**Finding a crystal with a given formation energy among crystals that contain tantalum**

The aim is to find, among 12 crystals that contain tantalum, one with a formation energy of −2.1442 eV/atom, within a tolerance of 0.1000 eV/atom. The calculations use r2SCAN in VASP and are done one candidate at a time.

Earlier calculations give the mean nearest-neighbour distance for every candidate, as shown in the following table.

| candidate | mean nearest-neighbour distance (Å) |
|---|---|
| TaNbAl12W2 (Pmmm) | 2.69 |
| Ta3NbP4 (P3m1) | 2.41 |
| Ta3NbO5 (Cm) | 2.11 |
| TaNb3O8 (Cmmm) | 2.00 |
| TiTaGe2 (P4/mmm) | 2.78 |
| TaW2CN2 (P3m1) | 2.18 |
| TiTaNbN3 (C2/c) | 2.13 |
| TaCu (P4/nmm) | 2.63 |
| Sr3HfTaNbO9 (Amm2) | 2.18 |
| TaVNi6 (P2_1/m) | 2.47 |
| Ta3Cu (Cu3Au type) | 2.86 |
| Hf3Ta3C4 (P3m1) | 2.20 |

The choice is guided by what earlier results show for crystals that contain tantalum: where the mean nearest-neighbour distance is larger, the formation energy is mostly higher as well.

We start with Ta3NbP4. Its formation energy is −0.1823 eV/atom. The value is too high, which points to a smaller mean nearest-neighbour distance. The next choice, Ta3NbO5 at 2.11 Å, yields −2.0954 eV/atom. This crystal is the one the search was for. It took two runs to find it.